Task: find the share of Ga replaced by Al at which the lattice parameter b of ScGa3In2N6 (Cm) reaches 3.3586 Å, within 0.0030 Å. Calculations with PET-OMat-S in UPET 0.3.1 answer this. The answer must come from runs at 0, 33.3, 66.7 and 100 %, since these are the only settings that can be computed.

A first calculation at 66.7 % yields 3.3417 Å. Below target, direction unknown. Next run at 0 %: 3.3777 Å. A linear estimate from the last two runs puts the target at about 35 %. The run at 33.3 %, the closest setting, gives 3.3580 Å. The result lies within the tolerance, and no further runs are needed.